Target: density of 7.13 g/cm³ for CsPt2Se3 (R-3m), within 0.07 g/cm³. Setting to vary: pressure. Calculations with PET-MAD-S 1.6 in UPET 0.3.1. The available settings are 0, 2, 4 and 6 GPa. Nothing in between can be run.

First run at 2 GPa: 7.84 g/cm³.

The result is too high. From physics, pressure raises the density. So the search goes to 0 GPa. It gives 7.15 g/cm³. This meets the target of 7.13 g/cm³. Done after two runs.